We calculate the bulk modulus of ZnCu (CsCl type) with PET-OMAD-S in UPET 0.3.1 at several values of the pressure, and stop when it reaches 163 GPa within 5 GPa. At present the workflow accepts just the settings 0, 2.5, 5 and 10 GPa.

We begin with a run at 5 GPa, which gives 148 GPa.

This is too low, and one run does not show which way to go, so we make a second run at 10 GPa. It gives 174 GPa.

The target of 163 GPa lies between the results for 5 GPa and 10 GPa, two neighbouring settings, but neither result falls within the tolerance. The closest is 10 GPa, with 174 GPa. A straight line between the two results reaches the target at about 7.9 GPa.